Share of Si replaced by Ge needed to reach a target linear thermal expansion coefficient at 300 K in Mg2Si (antifluorite)

We look for the share of Si replaced by Ge at which the linear thermal expansion coefficient at 300 K of Mg2Si (antifluorite) equals 14.53 ×10⁻⁶/K, allowing a tolerance of 0.05 ×10⁻⁶/K. The answer comes from calculations with LDA in VASP. The data set covers the settings 0, 25, 50 and 75 % and no others.

At 0 %, the starting point, the result is 13.59 ×10⁻⁶/K. Run one used an extreme setting and fell short of the target. With only one direction left to try, 25 % came next and gave 13.94 ×10⁻⁶/K. From the last two runs, a linear estimate places the target at roughly 67 %. The next run is at 75 %, the closest available setting, and yields 14.53 ×10⁻⁶/K. This is within the tolerance, so the search ends here.